Calculations with PBE in the unnamed plane-wave code were made, one candidate at a time, to find which of 12 crystals of space group Cm that contain oxygen had a density of 5.234 g/cm³ within 0.100 g/cm³.

The table below lists the known mean atomic mass of each candidate.

```
candidate   mean atomic mass (u)
ZrWP2O2                     61.5
Ta3MoO8                     63.9
MgZn2O3                     33.8
ZrWSb2O2                    91.8
CdSiO3                      37.7
Al3In2CuO8                  35.9
ZrWAs2O2                    76.2
ZnCdNi2O4                   44.9
Ta2VMoO8                    53.1
ZrWN2O2                     55.8
MnZn5O6                     39.8
HfCdO3                      67.8
```

Among crystals of space group Cm that contain oxygen, earlier results had shown that the density was mostly higher where the mean atomic mass was higher. The candidates were picked with this in mind.

ZrWSb2O2 came first and gave a density of 6.827 g/cm³. Too high, so the search moved to a lower mean atomic mass, choosing Ta3MoO8 at 63.9 u. It gave 7.936 g/cm³. Against the rule of thumb, Ta3MoO8 took the result further from the target. The mean atomic mass was clearly not the only factor, and the search continued. Being too high, the result pointed to a lower mean atomic mass. MgZn2O3 (33.8 u) was calculated next and gave 4.577 g/cm³. A linear estimate from the last two results pointed to a mean atomic mass of about 39.7 u. The nearest remaining candidate was MnZn5O6 (39.8 u), which gave 5.282 g/cm³. Its result matched 5.234 g/cm³ within the tolerance, which made it the crystal looked for.